**Which of the crystals of three elements has the wanted Young's modulus**

We searched 12 crystals of three elements for one with a Young's modulus of 81 GPa, within 10 GPa, computing the Young's modulus of each candidate in turn with PBEsol in the unnamed code. Earlier calculations give the mean nearest-neighbour distance of each candidate, listed below.

\begin{tabular}{lr}
\hline
candidate & mean nearest-neighbour distance (Å) \\
\hline
LuWO4 (Cmmm) & 1.988 \\
MgCdO2 (P4/nmm) & 2.121 \\
TaNbN2 (Amm2) & 2.186 \\
Li2HfF6 (P-31m) & 2.012 \\
SiGe2Pb3 (P3m1) & 2.709 \\
ZnBe6Ni (R-3m) & 2.181 \\
NbSi3C4 (P3m1) & 1.915 \\
TiVN (P4/nmm) & 1.972 \\
In4Bi3As (P-43m) & 2.770 \\
Pt6SiGe2 (P-62m) & 2.475 \\
B4AsP3 (R3m) & 1.963 \\
In3AsN2 (I-4m2) & 2.263 \\
\hline
\end{tabular}

In earlier results for crystals of three elements, the Young's modulus was mostly lower where the mean nearest-neighbour distance was larger. The search uses this as a guide.

Starting with NbSi3C4, we obtain 265 GPa. This is too high, so we turned to a crystal with a larger mean nearest-neighbour distance: In3AsN2, whose mean nearest-neighbour distance is 2.263 Å, gives 74 GPa. This lies within the tolerance around the target of 81 GPa, so this crystal is the one sought, found after two runs.